Search over biaxial strain in the (111) plane for a target volume per atom in FeO (rock salt)

Calculations with PBEsol in VASP were used to establish at which biaxial strain in the (111) plane the volume per atom of FeO (rock salt) comes to 9.699 Å³, with a tolerance of 0.009 Å³. No settings other than 0, +0.8, +1.6 and +2.4 % are accessible in the calculations.

An initial calculation at 0 % resulted in 9.588 Å³. As the result is too low and stretching a crystal usually gives it more volume, the search was moved accordingly. With +0.8 %, 9.631 Å³ was obtained. A linear estimate from the last two results places the target near +2.07 %. The closest available setting is +2.4 %, which gave 9.718 Å³. As the results at +0.8 % and +2.4 % fall on either side of the target, +1.6 % was calculated next and gave 9.674 Å³. No setting meets the target. The target of 9.699 Å³ lies between the results for the neighbouring settings +1.6 % and +2.4 %, but neither is within the tolerance. The closest result, 9.718 Å³, was obtained with +2.4 %. Linear interpolation between the two results reaches the target at about +2.05 %.